## Finding the biaxial strain in the (001) plane at which HfCo2Si2 (I4/mmm) has a given volume per atom

Exercise: at which biaxial strain in the (001) plane does the volume per atom of HfCo2Si2 (I4/mmm) reach 13.010 Å³, within 0.040 Å³? We answer this with calculations using PET-OMat-S in UPET 0.3.1. The allowed settings are -2.4, -1.2, 0, +1.2 and +2.4 %. We cannot run a calculation at any other setting.

The first setting is 0 %. The value there is 13.357 Å³.

We have a value that is too high. It is known that stretching a crystal usually gives it more volume. This points to -1.2 % as the next setting. That run gives 13.171 Å³.

Fit a straight line to the last two points. The target falls at about -2.2 %. So the next run is at -2.4 %. It gives 12.984 Å³.

This meets the target of 13.010 Å³ within the tolerance. The search took three runs.